Finding the biaxial strain in the (0001) plane that gives NbWTeS3 (P3m1) a target volume per atom

For NbWTeS3 (P3m1), the biaxial strain in the (0001) plane is varied until the volume per atom comes to 19.03 Å³ within 0.05 Å³. Runs use GPAW with PBE+D3(BJ). Runs are possible only at -1.6, -0.8, 0, +0.8 and +1.6 %.

Starting at 0 %, the result is 19.40 Å³. With the value too high, the search moves toward −1.6 % because stretching a crystal usually gives it more volume. That run gives 18.87 Å³. The linear estimate from the last two runs is about −1.12 %. The next run uses the nearest available setting, −0.8 %, and gives 19.14 Å³. The results for −1.6 % and −0.8 % bracket 19.03 Å³, and no setting lies between them. Both miss the tolerance. −0.8 % is the closer, at 19.14 Å³. A straight line through the two results crosses the target at about −1.13 %.